The task is to find, among 13 crystals that contain arsenic, a crystal with a band gap of 0.54 eV. The tolerance is 0.09 eV. The calculations use HSE06 in VASP, one candidate at a time. The geometries come from an earlier relaxation with PBE, a separate method. Before the search, the mean atomic mass is known for all candidates. Here are the values.

| candidate | structure | mean atomic mass (u) |
|---|---|---|
| Li4Zn4As3P | P-43m | 45.42 |
| Ga2InBiAs2 | P3m1 | 102.18 |
| Al2Ga2InAs5 | Cm | 68.28 |
| Ga3SbAs2 | I-4m2 | 80.13 |
| Ga4AsP3 | P-43m | 55.84 |
| Al5As4P | I-4m2 | 46.56 |
| Al4SbAs3 | P-43m | 56.81 |
| Ga3AsP2 | P3m1 | 57.67 |
| GaIn2As2N | P3m1 | 77.20 |
| KMg4AsO3 | P-6m2 | 28.80 |
| Al6Sb4AsP | C222 | 62.90 |
| Zn2As2O7 | C2/m | 35.69 |
| Sb2AsP | P-4m2 | 87.35 |

Earlier results for crystals that contain arsenic show a pattern. Those with a higher mean atomic mass mostly have a smaller band gap. This guides our choice among them. The first crystal tried is Ga4AsP3. The result is 1.96 eV. This result is too high. A crystal with a higher mean atomic mass is tried next. That is Ga3SbAs2, with a mean atomic mass of 80.13 u. It gives 0.57 eV. The value meets the target of 0.54 eV. The search ends with this crystal.